Matching a target Debye temperature within crystals that contain strontium

Task: among 9 crystals that contain strontium, find one with a Debye temperature of 289.46 K, within 10.00 K. Method: SevenNet-l3i5+D3(BJ). Program: SevenNet. One candidate per run. Earlier calculations give the volume per atom of each candidate. The table lists them.

| candidate | volume per atom (Å³) |
|---|---|
| BaSrTiSnO6 (I-4) | 13.2 |
| Ba3SrSn4O8 (P1) | 19.2 |
| Sr3TaGa3Si2O14 (P321) | 13.3 |
| SrS (rock salt) | 26.9 |
| BaSrCl2F2 (Imma) | 21.8 |
| Sr4SeS3 (Pm-3m) | 27.7 |
| BaSrZr2O6 (Pmm2) | 14.9 |
| BaSrZrTiO6 (F-43m) | 13.6 |
| Sr2SiCO6 (R32) | 15.4 |

Earlier data on crystals that contain strontium: volume per atom and Debye temperature mostly move in opposite directions. So a larger volume per atom points to a lower Debye temperature. This guides the selection.

The first candidate, SrS, gives 306.83 K.

The last result is too high, so the search moves to a larger volume per atom. Sr4SeS3 (27.7 Å³) gives 286.05 K.

This crystal meets the target. The search is complete.